## Which pressure gives Zr4In2BO (P-3m1) the wanted lattice parameter c

Calculations with PBEsol in the unnamed plane-wave code serve to determine the pressure at which Zr4In2BO (P-3m1) reaches a lattice parameter c of 14.32 Å, within 0.01 Å. Calculations can be carried out only at the following settings: 0, 2, 4, 6 and 8 GPa.

The first run, at 0 GPa, gives 14.58 Å. It is known that pressure usually shortens the lattice parameters. With the current value too high, the search moves to 4 GPa, and the run returns 14.43 Å. Using a straight line through the last two runs, the estimate is about 6.9 GPa. The nearest setting, 6 GPa, yields 14.37 Å. The last two runs, joined by a straight line, put the target near 7.7 GPa. 8 GPa is the closest available setting and gives 14.32 Å. That result lies within the tolerance, so the search stops here after four runs.